We determine the biaxial strain in the (001) plane at which the band gap of ZrHfO4 (Pc) reaches 3.92 eV within 0.02 eV, using PBE calculations in VASP 6.6.1. Calculations are available only at the following settings: -3, -1.5, 0, +1.5 and +3 %.

The first setting, 0 %, yields 3.80 eV.

The value falls short of the target, and the direction of change is not yet known. A run at +1.5 % gives 3.72 eV.

The step went the wrong way. A run on the opposite side, at -3 %, gives 4.08 eV.

A linear fit to the two most recent results places the target near -1.0 %. At -1.5 %, the nearest setting available, the result is 3.91 eV.

As this is within tolerance of the target value, no further runs are needed.